Search among crystals that contain carbon for a given maximum zone-centre phonon frequency without LO shift

The target was a maximum zone-centre phonon frequency without LO shift of 1106.0 cm⁻¹, within 30.0 cm⁻¹, among 13 crystals that contain carbon. Each candidate was calculated separately with PBE in the unnamed plane-wave code. The mean atomic mass was already known for every candidate, as listed below.

| candidate | structure | mean atomic mass (u) |
|---|---|---|
| Ge3C | P-6m2 | 57.5 |
| GeC2O6 | C2 | 21.4 |
| Sc2CO | P-6m2 | 29.5 |
| MgZrSeC | P3m1 | 51.6 |
| Ge2Sn3C | P3m1 | 85.6 |
| ZrCdSeC | P3m1 | 73.7 |
| TaNbSiC | R3m | 78.5 |
| Ge11C | P3m1 | 67.6 |
| Sr6SeCN2 | P4/mmm | 64.5 |
| VSiC2 | P3m1 | 25.8 |
| LiAgC12 | P6/mmm | 18.5 |
| Si2CO6 | C222 | 18.2 |
| Si4SnC5 | R3m | 29.1 |

In earlier results for crystals that contain carbon, those with a higher mean atomic mass had mostly shown a lower maximum zone-centre phonon frequency without LO shift. The candidates were selected on this basis. The first candidate was Si2CO6, with a maximum zone-centre phonon frequency without LO shift of 1234.1 cm⁻¹. The result exceeded the target, and Si4SnC5, whose mean atomic mass was 29.1 u, was chosen for its higher mean atomic mass. It gave 907.4 cm⁻¹. The linear estimate from the last two results pointed to a mean atomic mass of about 22.5 u, and GeC2O6, whose mean atomic mass was 21.4 u, came closest of the remaining crystals. It gave 1113.3 cm⁻¹. The result matched the target of 1106.0 cm⁻¹ within the tolerance, so this crystal was the one sought.